We have 11 crystals of three elements. We look for one with a formation energy of −0.4868 eV/atom, within 0.0900 eV/atom. Each candidate is calculated separately with SevenNet-l3i5, using SevenNet. For every candidate we already know the mean atomic mass. The table gives it.

```
candidate            mean atomic mass (u)
HfTi2N3 (P2/m)                         53
ZnCuO2 (I4_1/amd)                      40
NiIrGe (P6_3/mmc)                     108
HfNb2N3 (P-3m1)                        68
Si2Sn3Pb3 (P3m1)                      129
TaNbMo2 (P2/m)                        116
Zn2Ga2O5 (P6_3/mmc)                    39
Al2PbO4 (Ama2)                         46
CdPbF4 (P4/mmm)                        66
Sc4AlN5 (R-3m)                         28
CdSn4S5 (I4/mmm)                       75
```

To choose, we look at earlier results for crystals of three elements. There, a higher formation energy mostly goes with a higher mean atomic mass.

For NiIrGe, the first candidate, we get −0.2105 eV/atom. Too high. We move to a lower mean atomic mass and choose CdSn4S5 (75 u). This gives −0.4343 eV/atom. The search ends here, since this crystal is the one we looked for.